Among 11 films with (11-20) faces, we look for an ionisation energy of 5.442 eV within 0.040 eV, calculating one candidate after another with PBEsol+D3(BJ) in VASP. Structures used here come from earlier relaxations with PBEsol.

The table lists the band gap for each candidate, taken from earlier calculations.

```
candidate	crystal structure	film	band gap (eV)
Na2Li2TeSe(11-20)	R3m	11.8 Å	2.24
InBAsP(11-20)	P3m1	7.4 Å	0.70
Al3InSb3As(11-20)	R3m	17.3 Å	0.44
SiGe2Pb(11-20)	R3m	4.2 Å	0.28
GeSn(11-20)	P3m1	6.5 Å, H-capped	0.89
GaInBiAs(11-20)	R3m	11.0 Å	0.32
Zn2TeS(11-20)	P3m1	8.1 Å	1.99
ZnSiN2(11-20)	P3m1	6.1 Å	1.32
AgBiS2(11-20)	R-3m	6.2 Å	0.70
MgZnSe2(11-20)	R3m	8.2 Å	2.26
Cd2AsBr(11-20)	P3m1	6.7 Å	1.11
```

Earlier results for films with (11-20) faces show that those with a larger band gap mostly have a higher ionisation energy. This guides the choice of candidates. The first result, for InBAsP(11-20), is 4.882 eV. To raise the value, the next candidate has a larger band gap. This is ZnSiN2(11-20) at 1.32 eV, giving 5.426 eV. This is within the tolerance, so this crystal is the one sought.